Sought is a crystal among 10 crystals of three elements whose longitudinal speed of sound is 5.330 km/s (within 0.090 km/s). Candidates are calculated one after the other with MACE-MPA-0, using MACE. The table below gives the known mean atomic mass of every candidate.

| candidate | structure | mean atomic mass (u) |
|---|---|---|
| Ga5SbAs4 | R3m | 77.0 |
| Ga2CoNi | P4mm | 64.3 |
| Cd3SeS2 | P-3m1 | 80.1 |
| GaIn2Sb3 | Cm | 110.8 |
| ZnCuTe2 | P4/mmm | 96.0 |
| WSnO5 | C2 | 54.6 |
| CrWN | P4/nmm | 83.3 |
| Al3CoIr2 | P-3m1 | 87.4 |
| Mn3Al5Ag2 | P4/mmm | 51.5 |
| Cd2As2O7 | Fd-3m | 44.2 |

Previous calculations on crystals of three elements mostly show a lower longitudinal speed of sound for those with a higher mean atomic mass. The search was guided accordingly.

1. For GaIn2Sb3, the first candidate, a longitudinal speed of sound of 3.593 km/s is calculated.
2. With the result below the target, Ga5SbAs4 is calculated next, as its mean atomic mass of 77.0 u is lower. This yields 4.269 km/s.
3. Since the value is too low, a lower mean atomic mass is looked for. WSnO5 (54.6 u) is chosen and gives 5.321 km/s.

The search is complete at this point. The crystal sought is this one, found after three runs.